The question is at which biaxial strain in the (001) plane the band gap of Ge4TeSe2S (Pm) reaches 0.54 eV, within 0.01 eV, and rev-vdW-DF2 calculations in Quantum ESPRESSO are used to find it. The choice is restricted to -0.5, 0, +0.5 and +1 %, since those are the only settings at which runs can be made.

At 0 %, the first result is 0.65 eV.

The result lies above the target, and a second run at +0.5 % is needed to see which way the value moves. It comes out at 0.69 eV.

The change went the wrong way, so the next run is at -0.5 %, on the other side. That yields 0.55 eV.

The result is within the tolerance, which ends the search after three runs.